We look for the biaxial strain in the (0001) plane at which TaN (NiAs type) has a volume per atom of 10.74 Å³. A deviation of up to 0.04 Å³ is accepted. The calculations use r2SCAN+rVV10 in VASP 6.6.1. We can run calculations at the following settings only: -4.5, -3, -1.5 and 0 %.

The first setting tried is -4.5 %. The calculation gives 9.97 Å³. At this point the value is too low. The relevant fact is that stretching a crystal usually gives it more volume. This points to -1.5 % as the next setting. The run gives 10.49 Å³. The last two runs define a straight line. That line meets the target at about -0.1 %. The next run is at the nearest available setting, 0 %, and gives 10.75 Å³. The result lies within the tolerance. The search took three runs in total.